The question considered here is at which strain along [001] under uniaxial stress the mean nearest-neighbour distance of Li2Se (antifluorite) reaches 2.5849 Å, to within 0.0008 Å. It is answered by calculations with PBEsol in GPAW. Calculations can be performed only at the following settings: -1.6, -0.8, 0, +0.8 and +1.6 %.

The first run, at 0 %, gives 2.5884 Å. The value obtained so far is too high. Since stretching a crystal usually moves its atoms apart, the next run is made at -1.6 %, which gives 2.5810 Å. A straight line through the last two runs reaches the target at about -0.76 %. The nearest available setting is -0.8 %, which gives 2.5846 Å. The result is thus close enough to the target, and the search is complete after three runs.